Finding the biaxial strain in the (001) plane that gives NbC (rock salt) a chosen mean nearest-neighbour distance

Using VASP with PBE, we search for the biaxial strain in the (001) plane giving NbC (rock salt) a mean nearest-neighbour distance of 2.2250 Å, within 0.0008 Å. We can run at 0, +0.75, +1.5 and +2.25 % only.

At 0 %, the first result is 2.2414 Å. Since the opening run used a limiting setting and its value was too high, only one side is left to try. Running +0.75 % next gives 2.2353 Å. The linear estimate from the last two runs is about +2.02 %. At +2.25 %, the nearest setting available, the result is 2.2245 Å. Since this falls within the tolerance, no further run is needed.

All runs, in the sequence in which they were carried out, are collected here.

```
strain (%)	mean nearest-neighbour distance (Å)
0	2.2414
0.75	2.2353
2.25	2.2245
```